## Search over biaxial strain in the (110) plane for a target density of GaInTe2 (I4/mcm)

Runs with HSE06 in VASP were carried out on GaInTe2 (I4/mcm) to find the biaxial strain in the (110) plane that gives a density of 5.879 g/cm³, within 0.020 g/cm³. Runs are possible at -2, -1, 0, +1 and +2 % and at no other settings.

A first run was made at 0 %, giving 5.949 g/cm³.
The result so far is too high. Given that stretching a crystal usually lowers its density, the appropriate next setting is +2 %, and the value obtained with it is 5.790 g/cm³.
According to a straight line through the last two points, the target lies at about +0.9 %. A run at the nearest setting, +1 %, yielded 5.870 g/cm³.
The tolerance is met, so the search is ended here.

All completed runs are given in the following table, listed in the order in which they were made.

| strain (%) | density (g/cm³) |
|---|---|
| 0 | 5.949 |
| 2 | 5.790 |
| 1 | 5.870 |